### Search among crystals that contain silicon for a crystal with a specified longitudinal speed of sound

We searched 12 crystals that contain silicon for a crystal whose longitudinal speed of sound equals 3.97 km/s to within 0.20 km/s, calculating one candidate at a time with r2SCAN in GPAW 26.7.0. The search was guided by the known mean atomic mass of each candidate, given in the table below.

```json
[
  {"candidate": "Si3Ge5", "structure": "Amm2", "mean atomic mass (u)": 55.93},
  {"candidate": "Si3Ge", "structure": "P3m1", "mean atomic mass (u)": 39.22},
  {"candidate": "TaSi", "structure": "rock salt", "mean atomic mass (u)": 104.52},
  {"candidate": "SiC", "structure": "P3m1", "mean atomic mass (u)": 20.05},
  {"candidate": "TaNbSi2", "structure": "P4/mmm", "mean atomic mass (u)": 82.51},
  {"candidate": "ZnSiBiSb", "structure": "I2_12_12_1", "mean atomic mass (u)": 106.05},
  {"candidate": "Si3Ge", "structure": "P-4m2", "mean atomic mass (u)": 39.22},
  {"candidate": "Si3Bi4", "structure": "P-43m", "mean atomic mass (u)": 131.45},
  {"candidate": "NiSi2", "structure": "fluorite", "mean atomic mass (u)": 38.29},
  {"candidate": "MoSi2", "structure": "P6_222", "mean atomic mass (u)": 50.71},
  {"candidate": "VMoSi2Ge2", "structure": "Aem2", "mean atomic mass (u)": 58.05},
  {"candidate": "ZnSiAsP", "structure": "I2_12_12_1", "mean atomic mass (u)": 49.84}
]
```

Among crystals that contain silicon, earlier results showed that the longitudinal speed of sound was mostly lower where the mean atomic mass was higher, and candidates were chosen accordingly. The search began with TaNbSi2, which gave 5.68 km/s. As the last result was too high, the search moved to a higher mean atomic mass and took ZnSiBiSb (106.05 u), giving 3.87 km/s. With this result, the crystal that was looked for had been found.